We calculate the lattice parameter c of La3TaO7 (Cmcm) with r2SCAN in VASP 6.6.1 at several values of the share of La replaced by Y until it equals 7.5249 Å within 0.0200 Å. Runs can be made at 0, 16.7, 66.7, 83.3 and 100 % only.

The run at 66.7 % comes out at 7.5948 Å. Too high, so a probe at 0 % follows and gives 7.7764 Å. A linear estimate puts the target at about 92 %, so 100 % is next and gives 7.4716 Å. Drawing a straight line through the last two results gives roughly 83 %. The closest setting, 83.3 %, yields 7.5308 Å. This lies within the tolerance. Done after four runs.